## Setting share of S replaced by Se to reach a chosen volume per atom in Zn2Cd2HgS5 (Cm)

The aim is to find the share of S replaced by Se at which Zn2Cd2HgS5 (Cm) attains a volume per atom of 25.12 Å³ (tolerance 0.10 Å³). Calculations with Stillinger-Weber in LAMMPS are used to answer this. Results can be obtained at 0, 20, 60 and 80 %. Intermediate or additional settings are not available.

At 20 %, the initial calculation yields 23.46 Å³. A second run is needed to find the direction, the first value being too low. It is made at 0 % and gives 22.77 Å³.

From the last two runs, a linear estimate puts the target at approximately 68 %. The nearest setting that can be used is 60 %, which gives 24.53 Å³. On a linear estimate from the last two runs, about 80 % is required. The run at 80 %, closest to this, gives 25.07 Å³. With this result inside the tolerance, the search stops.